Which of 13 crystals that contain indium has an effective hole mass of 1.495 mₑ, within 0.040 mₑ? The effective hole mass is calculated for one candidate at a time. The calculations use r2SCAN in GPAW. These calculations used fixed structures. They had been relaxed earlier with PBEsol.

Each candidate's band gap comes from an earlier calculation. The table gathers these values.

| candidate | band gap (eV) |
|---|---|
| Ga5In3N8 (Pm) | 1.2 |
| GaIn2AsP2 (Cc) | 1.1 |
| AlInHgSe4 (I-4) | 1.4 |
| Al2GaInO6 (P-3m1) | 3.4 |
| Al2InP3 (I-4m2) | 1.9 |
| AlIn2B3As6 (Cm) | 0.3 |
| ScInN2 (P-4m2) | 1.6 |
| Al3InSb3As (R3m) | 0.9 |
| InAlN2 (P3m1) | 1.4 |
| Ga5InAs2P4 (P1) | 1.4 |
| AlGa2InAs2P2 (Pm) | 0.9 |
| AlInAsP (I2_12_12_1) | 1.7 |
| Al5InP6 (P3m1) | 1.4 |

Earlier results cover crystals that contain indium. In them, the effective hole mass is mostly larger where the band gap is larger. This helps decide which candidate to try.

1. First comes AlInHgSe4. Its result is 0.304 mₑ.
2. The value falls short. So the search moves to a larger band gap. Next is Al2GaInO6, with 3.4 eV. It yields 1.494 mₑ.

This crystal meets the target of 1.495 mₑ. The search is complete.